For Fe2SiSn (P-6m2), we search for the pressure that gives a volume per atom of 14.28 Å³, within 0.03 Å³, using PBEsol as implemented in the unnamed plane-wave code. We compute this quantity only at 0, 3, 6 and 9 GPa.

At 0 GPa, the calculation yields 14.54 Å³. With the current value too high, we turn to 6 GPa, because pressure lowers the volume per atom. This run yields 14.05 Å³. From a linear estimate, the target lies at about 3.2 GPa. The nearest setting we can use is 3 GPa, and it yields 14.28 Å³. This result lies within the tolerance, and the search ends.